**A crystal of specified density from crystals that contain hafnium**

Target: a density of 10.57 g/cm³ within 0.30 g/cm³, among 9 crystals that contain hafnium. Each candidate is calculated in turn with MACE-MPA-0 in MACE 0.3.16.

The mean atomic mass of each candidate is already known:

| candidate | structure | mean atomic mass (u) |
|---|---|---|
| Hf5VC4 | P-3m1 | 99.14 |
| HfTiGe2O8 | I-4 | 41.63 |
| HfZn2 | cubic Laves | 103.08 |
| HfSi2GeO8 | P3 | 36.27 |
| ZrHfW4 | F-43m | 167.51 |
| Hf2NbVC4 | Pmmm | 68.61 |
| Zr2HfWS8 | C2/m | 66.77 |
| HfNbPb2O6 | P4/mmm | 78.18 |
| ZrHf5O2 | C2 | 126.96 |

Earlier results for crystals that contain hafnium show that a higher mean atomic mass mostly goes with a higher density. This guides the choice among the candidates.

The first candidate is Zr2HfWS8, with a density of 5.05 g/cm³. Since the value is too low, the search moves to a higher mean atomic mass: ZrHf5O2 (126.96 u), giving 12.18 g/cm³. A straight line through the last two results puts the target at a mean atomic mass of about 113.37 u. Of those left, HfZn2 comes nearest (103.08 u) and gives 10.42 g/cm³. This crystal meets the target 10.57 g/cm³ within the tolerance and ends the search after three runs.